We want to find the shear strain between [001] and [110] at which the band gap of PbSe (rock salt) reaches 0.87 eV, within 0.02 eV. We answer this with calculations using MN12-SX in VASP. The structures used here come from an earlier relaxation with HSE06. The runs are limited to 0, +1.8, +3.6 and +5.4 %.

The first result, at 0 %, is 1.13 eV. The search started at one end of the range, and the result was too high. That leaves only the settings on one side. I chose +1.8 % for the next run. The result was 1.01 eV. From the last two runs, a straight line puts the target near +3.9 %. We use +3.6 %, which is nearest. This gives 0.88 eV. That is close enough to the target of 0.87 eV. The search stops here.